To find which of 10 crystals of three elements reaches a mean nearest-neighbour distance of 1.9527 Å to within 0.0300 Å, candidates were calculated in turn using PET-OMat-S+D3(BJ) as implemented in UPET. The following table lists the candidates with their previously known mean atomic masses.

```
candidate  structure  mean atomic mass (u)
Zr3SiO8         P2/m                  35.8
Yb2Ti2O7       Fd-3m                  50.3
AgAuBr2         P3m1                 116.2
BiSBr           Pnma                 107.0
Al3InAs4       P-43m                  61.9
Hg2MoO4       P2_1/c                  80.2
Ga3InSb4       P-43m                 101.4
MoTeS             Cm                  85.2
KBaI3           Pnma                 111.4
Ca6SeS5        P-62m                  40.0
```

Earlier results for crystals of three elements show that those with a higher mean atomic mass mostly have a larger mean nearest-neighbour distance, and this trend guided the choice.

1. Starting with MoTeS, the calculation gives a mean nearest-neighbour distance of 2.5006 Å.
2. Since the value exceeds the target, the next candidate is Yb2Ti2O7, whose mean atomic mass is lower at 50.3 u. Its result is 2.0118 Å.
3. According to a linear estimate, the target corresponds to a mean atomic mass of about 46.1 u. The candidate closest to this among those left is Ca6SeS5 (40.0 u), with a result of 2.8311 Å.
4. With Ca6SeS5, the result moved away from the target despite the rule of thumb, a sign that the mean atomic mass does not account for everything. As the value is above the target, Zr3SiO8 is chosen next for its lower mean atomic mass of 35.8 u, and it gives 1.9631 Å.

Its result meets the target of 1.9527 Å within the tolerance, which identifies it as the crystal sought.